The aim is to find the biaxial strain in the (001) plane for which FeNi (P4/mmm) has a volume per atom of 10.20 Å³, to within 0.01 Å³. Calculations with EAM, carried out in LAMMPS 22 Jul 2025, serve this purpose. Results can be obtained at -2, -1, 0, +1 and +2 %, and at no other settings.

An initial calculation at 0 % yields 10.32 Å³.

It is known that stretching a crystal usually gives it more volume. As the value at this stage is too high, the search proceeds to -2 %, which gives 10.20 Å³.

This value lies within the tolerance, and the search concludes.